### Search over the biaxial strain in the (010) plane for a target volume per atom of Al2Sn (Immm)

I wanted to know at which biaxial strain in the (010) plane the volume per atom of Al2Sn (Immm) would come to 20.39 Å³, within 0.04 Å³. This was worked out with PBE calculations in VASP 6.6.1. Runs were possible only at the settings -1.6, -0.8, 0, +0.8 and +1.6 %, so the calculations were limited to these values.

I started at 0 %, which gave 20.80 Å³. At this point the value was too high. From physics, stretching a crystal usually gives it more volume. Following this, -0.8 % was run next and gave 20.57 Å³. From a straight line through the two most recent runs, the target lay at about -1.43 %. The next run was made at -1.6 %, the nearest available setting, and gave 20.38 Å³. This was within the tolerance of the target, so the search ended.